Which of 12 films that contain barium has an electron affinity of 0.8 eV, within 0.1 eV? We calculate the electron affinity one candidate at a time with PBE0@PBE in GPAW. We relax the crystal structures with PBEsol before these calculations. Earlier calculations give the band gap for every candidate, as the following table shows.

```
candidate,crystal structure,film,band gap (eV)
BaHfS3(11-20),P3m1,8.9 Å,3.471
BaS(110),rock salt,6.8 Å,2.898
BaSrO2(110),P4/mmm,5.4 Å,3.647
BaZnF4(110),Cmc2_1,12.1 Å,7.769
BaPbH2Cl2(100),–,"9 Å, Pb at the surface",3.631
BaHfTe3(100),Pnma,8.0 Å,2.359
BaCdTe2(110),–,"10 Å, Cd at the surface",1.573
BaCaH2Cl2(100),–,"9 Å, Ca at the surface",5.910
BaCaF4(11-20),R-3m,10.3 Å,8.079
BaHCl(100),–,"9 Å, Ba at the surface",5.356
Ba3GaN3(0001),P6_3/m,11.4 Å,2.206
Ba2AgSb(110),Heusler,11.6 Å,1.010
```

The choice of candidates follows earlier results for films that contain barium, in which those with a larger band gap mostly show a smaller electron affinity.

The first candidate is BaCaF4(11-20), and its electron affinity comes out as 0.4 eV.

The value falls short, and BaZnF4(110) (band gap 7.769 eV, which is smaller) comes next, giving 0.8 eV.

That makes this crystal the one we want, and we stop here.